My goal was a volume per atom of 21.755 Å³ for NaS (P-62m), within 0.070 Å³, by adjusting the pressure. I did the calculations in UPET at the PET-OMAD-S level. Of all the settings, only 0, 0.5, 1 and 2 GPa are open to me for runs.

Starting at 0 GPa, I got a value of 22.154 Å³.

The value so far was too high. Since pressure lowers the volume per atom, I knew which side to go to, and the next run at 1 GPa gave 21.395 Å³.

The last two runs, joined by a straight line, point to about 0.53 GPa. I went with 0.5 GPa, the closest I could do, which gave 21.767 Å³.

This meets the target of 21.755 Å³ within the tolerance, and I ended the search after three runs.